**Search among antimony-doped crystals for a target change in volume per atom**

Among 11 antimony-doped crystals, one with a change in volume per atom of 3.311 % is sought. The tolerance is 0.100 %. Calculations use PET-OMAD-S in UPET and cover one candidate per run. The following table gives the distance to the site's neighbours of the candidates. These values come from earlier calculations.

```
candidate	crystal structure	defect	mean distance to neighbours (Å)
TaNbAsP	Imm2	Sb-doped, cell of 36 atoms	2.6866
TaSiC2	R3m	Sb-doped, cell of 64 atoms	2.1439
CdPbTeSe	R3m	Sb-doped, cell of 28 atoms	3.0401
Mg2ZnCdO4	P4mm	Sb-doped, cell of 32 atoms	2.3092
NiAs	Cmc2_1	Sb-doped, cell of 36 atoms	2.5543
Pt4Si3Ge	Pm	Sb-doped, cell of 32 atoms	2.7964
Mg5CdTe6	C2	Sb-doped, cell of 36 atoms	3.0306
MgPb2	P-6m2	Sb-doped, cell of 24 atoms	3.3022
CsBi2	cubic Laves	Sb-doped, cell of 24 atoms	3.3650
Ge3Sn	P3m1	Sb-doped, cell of 36 atoms	2.6959
Si4GeC	P3m1	Sb-doped, cell of 24 atoms	2.4027
```

Among antimony-doped crystals, a larger distance to the site's neighbours mostly goes with a smaller change in volume per atom. Earlier results show this. The search uses it as a guide.

Sb-doped Mg5CdTe6 is calculated first. It gives 1.125 %. Too low. The next pick is Sb-doped NiAs, whose distance to the site's neighbours is smaller, at 2.5543 Å. It gives 1.157 %. The value lies below the target. So the next candidate should have a smaller distance to the site's neighbours. Sb-doped Mg2ZnCdO4 is chosen, at 2.3092 Å. Its result is 3.898 %. By a straight line through the last two points, the target needs a distance to the site's neighbours of about 2.3617 Å. Of the remaining crystals, Sb-doped Si4GeC is closest with 2.4027 Å. It yields 2.538 %. Outcome: no crystal found. Range expected for the distance to the site's neighbours: 2.3092 Å to 2.4027 Å. This range follows from the results so far and the search rule. No untried candidate lies within it. Closest result: 3.898 %, obtained for Sb-doped Mg2ZnCdO4. Runs made in total: four runs.